The aim is to find the biaxial strain in the (001) plane at which BiSb3Te4S2 (R3m) has a density of 6.638 g/cm³, within 0.010 g/cm³. Each run is a PBE+D3(BJ) calculation in VASP. Runs are possible at -2.4, -1.2, 0, +1.2 and +2.4 % only.

At 0 %, the result is 6.563 g/cm³.

The current value is too low. Since stretching a crystal usually lowers its density, the next run uses -1.2 %, which gives 6.633 g/cm³. This is within the tolerance, and the search ends after two runs.